# Solving for pressure: the isotopically pure lattice thermal conductivity at 300 K of LiAlO2 (R-3m)

The task: find the pressure at which LiAlO2 (R-3m) has an isotopically pure lattice thermal conductivity at 300 K of 26.35 W/(m K), to within 0.30 W/(m K). We compute with PBEsol in Quantum ESPRESSO 7.5. Runs are possible at 0, 1.5, 3 and 4.5 GPa, and at no other setting.

We begin with 0 GPa. The result is 24.11 W/(m K).

The run at the extreme setting returns a value below the target. This leaves settings on one side only, and the next candidate there is 3 GPa. It yields 28.47 W/(m K).

A linear estimate puts the target at about 1.5 GPa. The closest available setting is 1.5 GPa, which yields 26.25 W/(m K).

With this run the target 26.35 W/(m K) is met within the tolerance. The search is complete after three runs.